# Finding the biaxial strain in the (100) plane that gives SiGeN2O (P2_1) a target density

The task is to find the biaxial strain in the (100) plane that gives SiGeN2O (P2_1) a density of 3.709 g/cm³, to within 0.006 g/cm³. The runs use r2SCAN in the unnamed code. Calculations are available only at the following settings: -0.75, 0, +0.75 and +1.5 %.

A first calculation at 0 % yields 3.752 g/cm³. The value so far is too high. Since stretching a crystal usually lowers its density, the next run moves to +1.5 %, which gives 3.672 g/cm³. Drawing a straight line through the last two results puts the target near +0.81 %. At the nearest setting, +0.75 %, the result is 3.712 g/cm³. Here the result meets the tolerance, and the search ends.